The target is a mean nearest-neighbour distance of 2.526 Å for NbPtSnS6 (single layer), to within 0.007 Å. Runs with PBEsol in GPAW 26.7.0 at different values of the share of S replaced by Se are used to locate it. The calculations are restricted to the following settings: 0, 33.3, 66.7, 83.3 and 100 %.

We begin at 66.7 %, which yields 2.499 Å. The first value is too low. A run at 33.3 % is needed to establish the direction, and it gives 2.469 Å. Based on a linear estimate through the last two runs, the target should lie at about 97 %. At 100 %, the nearest available setting, the result is 2.550 Å. Drawing a straight line through the two most recent points gives roughly 80 % for the target. The closest setting we can use is 83.3 %, and it yields 2.523 Å. This is within the tolerance of the target, so the search ends here.